### A search over crystals of space group P-6m2 for a set elastic constant C44

Exercise: which of 12 crystals of space group P-6m2 has an elastic constant C44 of 106 GPa, within 6 GPa? The elastic constant C44 is calculated with PET-OMAD-S in UPET 0.3.1, one candidate at a time. Start with what is known. Earlier calculations give the following mean nearest-neighbour distances for the candidates.

| candidate | mean nearest-neighbour distance (Å) |
|---|---|
| NaCa6LiN2 | 2.6327 |
| Ta2V2CN3 | 2.0964 |
| Cu6RhIr | 2.5524 |
| NbAlC2 | 2.1886 |
| TaVN2 | 2.1168 |
| Ti4ZnSnN2 | 2.2653 |
| Ta6AlSnC4 | 2.3015 |
| MgTiAl2N4 | 1.9342 |
| NbMo2CN2 | 2.1789 |
| TiTaAg2 | 2.8014 |
| ZnCu6Ge | 2.5550 |
| TiTaCu2 | 2.7224 |

Earlier results for crystals of space group P-6m2 show that those with a larger mean nearest-neighbour distance mostly have a lower elastic constant C44. We use this to choose the next candidate. The search begins with TiTaCu2, which gives 36 GPa. This is too low. So we pick a crystal with a smaller mean nearest-neighbour distance: Cu6RhIr, with 2.5524 Å. It gives 41 GPa. The result lies below the target. So we turn to Ta6AlSnC4, which has a smaller mean nearest-neighbour distance of 2.3015 Å. Its value is 102 GPa. The search ends here, since this crystal is the one we looked for.